We look for a crystal with an effective electron mass of 0.28 mₑ, give or take 0.06 mₑ, among 11 crystals that contain yttrium. The effective electron mass is computed for one candidate after another, with LDA in VASP 6.6.1. The geometries come from an earlier relaxation with PBEsol.

For each candidate, the minimum direct gap from earlier calculations is as follows.

| candidate | minimum direct gap (eV) |
|---|---|
| YOF (R-3m) | 4.88 |
| YTaO4 (P4/nbm) | 4.17 |
| YScGa2O6 (P2_1/c) | 2.25 |
| Y2GeS4 (I-4m2) | 1.33 |
| YScAl2O6 (P-3m1) | 4.19 |
| YScSi2O7 (C2) | 4.83 |
| YAl2Cu3O6 (C2/m) | 2.09 |
| La2YScO6 (Amm2) | 3.57 |
| LuYSi2O7 (C2) | 4.68 |
| YAlAg2H8 (I-4) | 0.73 |
| YScIn2N4 (P2/m) | 2.11 |

For crystals that contain yttrium, earlier calculations suggest that the minimum direct gap and the effective electron mass tend to rise together: a larger minimum direct gap mostly means a larger effective electron mass. That guides which candidate to try. We start with YScAl2O6, which gives an effective electron mass of 0.43 mₑ. The value lies above the target, and YTaO4, whose minimum direct gap of 4.17 eV is smaller, is tried next. The result is 2.86 mₑ. The result for YTaO4 moved away from the target, against the rule of thumb, so the minimum direct gap is clearly not all that counts. We carry on with the search. Being too high, this points towards a smaller minimum direct gap. The candidate Y2GeS4, with a minimum direct gap of 1.33 eV, gives 0.38 mₑ. The linear estimate from the last two results is a minimum direct gap of about 1.22 eV. We take YAlAg2H8, at 0.73 eV the nearest one left, and get 0.32 mₑ. With that, the crystal we were after is found, after four runs.